### Finding the pressure that gives TiH2 (fluorite) a target mean nearest-neighbour distance

At which pressure does the mean nearest-neighbour distance of TiH2 (fluorite) reach 1.903 Å, within 0.002 Å? Calculations with PBE in VASP 6.6.1 answer this. Calculations can only be carried out at the following settings: 0, 2, 4 and 6 GPa.

The search begins with a run at 0 GPa, which gives 1.915 Å. It is known that pressure usually brings the atoms closer together. Since the value so far is too high, this points the search toward 4 GPa, and that setting gives 1.898 Å. The linear estimate from the last two runs is about 2.8 GPa. The closest setting we can use is 2 GPa, and there the result is 1.906 Å. No setting meets the target. The target of 1.903 Å falls between the results for 2 GPa and 4 GPa, two neighbouring settings, yet both miss it by more than the tolerance. The nearest result comes from 2 GPa, at 1.906 Å, and a straight line between the two gives roughly 2.7 GPa.